Which of 15 crystals that contain gallium has a transverse speed of sound of 2.72 km/s, within 0.10 km/s? To find out, we run HSE06 calculations in the unnamed code, one candidate per run.

Here is the mean nearest-neighbour distance for every candidate, taken from earlier calculations:

```
candidate           mean nearest-neighbour distance (Å)
Ga2CuAgTeSe3 (P1)                                 2.484
YGaCO (P6_3mc)                                    2.055
Zn3GaN4 (P-43m)                                   1.943
TaNbGa2O8 (P2)                                    1.920
ZnGaCuS3 (Cm)                                     2.286
Sc4GaN5 (R-3m)                                    2.210
Ga4Cu2P2SeS3 (C2)                                 2.334
AlGaSe5 (I-4)                                     2.454
Ga2CuPSe2 (I-4m2)                                 2.396
Al4GaIr5 (P4/mmm)                                 2.589
AgGaS2 (P3m1)                                     2.446
ZnGa2SiAs4 (I-42m)                                2.403
Ca2GaAgSe4 (I-42m)                                2.568
GaCdCuS3 (Cm)                                     2.324
GaNi5P (P4/mmm)                                   2.295
```

Earlier results for crystals that contain gallium show that those with a larger mean nearest-neighbour distance mostly have a lower transverse speed of sound, so we use that to choose. Our first calculation is for GaNi5P, which comes to 3.46 km/s. That is too high, so a crystal with a larger mean nearest-neighbour distance comes next: AgGaS2, with a mean nearest-neighbour distance of 2.446 Å. It gives 1.74 km/s. Drawing a straight line through these two points, the target falls near a mean nearest-neighbour distance of 2.360 Å. Closest among the remaining crystals is Ga4Cu2P2SeS3 (2.334 Å), which gives 3.03 km/s. A linear estimate from the last two results suggests a mean nearest-neighbour distance of roughly 2.361 Å. The nearest remaining candidate is Ga2CuPSe2, with 2.396 Å, and it gives 2.72 km/s. Here we have it: this crystal is the one we wanted.